Finding the pressure for a target lattice parameter a in AlIn4BN6 (P3m1)

The task is to find the pressure that gives AlIn4BN6 (P3m1) a lattice parameter a of 3.29 Å. The result may differ from the target by 0.01 Å. Each run uses PBEsol in VASP 6.6.1. Runs can be carried out at 0, 4, 8, 12 and 16 GPa and at no other settings.

A first calculation at 0 GPa yields 3.36 Å. The last value was too high. It is known that pressure usually shortens the lattice parameters. We therefore try 8 GPa. With this setting the result is 3.29 Å. The result lies within the tolerance. The search took two runs in total.